**Setting the biaxial strain in the (0001) plane to hit a target mean nearest-neighbour distance for InN (wurtzite)**

I looked for the biaxial strain in the (0001) plane at which InN (wurtzite) has a mean nearest-neighbour distance of 2.206 Å, within 0.001 Å. The runs used PBE in VASP. The calculations can only be done at 0, +1.2, +2.4 and +3.6 %, so those are the values to pick from.

First I tried 0 %. The result was 2.184 Å. We are too low at this point. It is known that stretching a crystal usually moves its atoms apart. That points to +2.4 %, which gives 2.203 Å. That went the right way, but not far enough. Next was +3.6 %, further on. It gave 2.206 Å. This lies within the tolerance of the target. The search took three runs.